We are looking among 9 crystals that contain cadmium for one with an elastic constant C33 of 188.2 GPa, give or take 7.0 GPa. Candidates are calculated one by one with SevenNet-0 in SevenNet 0.13.0. For each candidate, the formation energy from earlier calculations is listed below.

```
candidate	structure	formation energy (eV/atom)
CdPtSe2	P-3m1	-0.2012
Mn3CdGe2	P6/mmm	0.0034
Mg4ZnCdO6	P-3m1	-2.1947
LaGaCd	P-6m2	-0.5018
MgGaCd	I-4m2	0.0706
ZnCdSiGeO6	R3	-1.7857
MgZnCd2O4	P-4m2	-1.5263
Zn3Cd3Se2S4	P3m1	-0.6826
Cd5TeSe2S2	I-4m2	-0.5944
```

Among crystals that contain cadmium, those with a higher formation energy mostly have a lower elastic constant C33, judging by earlier results. That shapes which candidate we try. We start with LaGaCd. Its elastic constant C33 is 41.2 GPa. Since the value is too low, we try ZnCdSiGeO6, which has a lower formation energy of -1.7857 eV/atom. Result: 127.9 GPa. The result is below target, so a lower formation energy is called for. Mg4ZnCdO6 has -2.1947 eV/atom and comes out at 281.2 GPa. Summary of where the search ended: after three runs, the results and the guiding rule point to a formation energy between -2.1947 eV/atom and -1.7857 eV/atom. None of the candidates we have not yet tried sits in that window. For reference, the nearest value we found was 127.9 GPa, for ZnCdSiGeO6.